For Al4Ga4AsP7 (P3m1), I look for the strain along [0001] under uniaxial stress that brings the minimum direct gap to 1.227 eV, with a tolerance of 0.005 eV. Each run is a PBEsol calculation in VASP. The settings at which I am able to carry out runs are -1, -0.5, 0, +0.5 and +1 %.

A run at 0 % comes first, and it yields 1.185 eV. Since the result lies below the target and one run says nothing about the direction, I add a run at -0.5 %, which gives 1.157 eV.

The last step went the wrong way, so I try +0.5 %, on the other side. It gives 1.210 eV. From the last two runs, a straight line suggests about +0.82 %. I take +1 %, the nearest available setting, which gives 1.230 eV. The result is close enough to the target, so I end the search after four runs.